### Finding the right minimum optical phonon frequency among crystals that contain indium

We want a crystal with a minimum optical phonon frequency of 136 cm⁻¹, within 5 cm⁻¹, from a list of 12 crystals that contain indium. Method: PET-OMat-S, program: UPET 0.3.1, one candidate per run.

Below is the bulk modulus per candidate, as found in earlier calculations.

| candidate | bulk modulus (GPa) |
|---|---|
| InBPN (R3m) | 122.00 |
| Sc4InN5 (Immm) | 186.80 |
| Ga3InSb4 (P3m1) | 40.61 |
| In4Sb2AsP (R3m) | 42.05 |
| HfInFeCo (F-43m) | 152.89 |
| InNiPdSb (Pmn2_1) | 90.14 |
| Ga2InSbP2 (Imm2) | 56.57 |
| In2B2SbP3 (Fmm2) | 72.12 |
| In4AuSb5 (R3m) | 40.18 |
| YInN2 (Pm) | 150.06 |
| ScAl2InN4 (P3m1) | 151.79 |
| ScZrInC (P-6m2) | 88.29 |

For crystals that contain indium, past results show bulk modulus and minimum optical phonon frequency mostly rising together: a higher bulk modulus, a higher minimum optical phonon frequency. That steers the search. Run 1 is Ga3InSb4, and the minimum optical phonon frequency comes out as 29 cm⁻¹. That falls short. Trying a higher bulk modulus with HfInFeCo (152.89 GPa) gives 163 cm⁻¹. Going by a linear estimate, the target sits at a bulk modulus of about 130.27 GPa. We ran InBPN (122.00 GPa), the closest left, and got 138 cm⁻¹. So this crystal is the one the search was after. Done after three runs.